Runs with PBE in VASP were made to find the thickness of a film with (001) faces at which KF (rock salt) had a band gap of 5.013 eV, within 0.008 eV. Runs were possible only at the following settings: 5.4, 8.1, 10.8 and 13.5 Å.

A first calculation was made at 8.1 Å. The result was 5.111 eV. Being too high, the first result alone did not indicate which way to move. A second run at 13.5 Å gave 5.159 eV.

The previous step moved away from the target, so the search turned to 5.4 Å, on the other side. This gave 5.008 eV. With the result within the tolerance around the target of 5.013 eV, the search was complete after three runs.